Using SevenNet-l3i5 in SevenNet 0.13.0, we calculate the lattice parameter c of HfO2 (rutile) at several values of the share of Hf replaced by Si until it reaches 3.24 Å, within 0.03 Å. Here the available settings are 0, 25, 50, 75 and 100 %, and results exist for no others.

Starting at 25 %, the result is 3.11 Å. This is too low, and with a single run it is not clear which way to go, so a second run is made at 0 %. It gives 3.23 Å. At 0 % we obtain 3.23 Å, close enough to 3.24 Å, so the search is complete after two runs.